Which biaxial strain in the (001) plane gives ZrO2 (Pca2_1) a density of 5.80 g/cm³, allowing 0.01 g/cm³? The answer comes from calculations with PBE, run in SIESTA 5.4.2. Runs can only be done at -1, -0.5, 0, +0.5 and +1 %. Nothing in between is available.

At 0 %, the first calculation yields 5.84 g/cm³.

So far the result is too high. It is known that stretching a crystal usually lowers its density. This points to +0.5 % as the next setting, and it gives 5.80 g/cm³. This lies within the tolerance, and the search ends.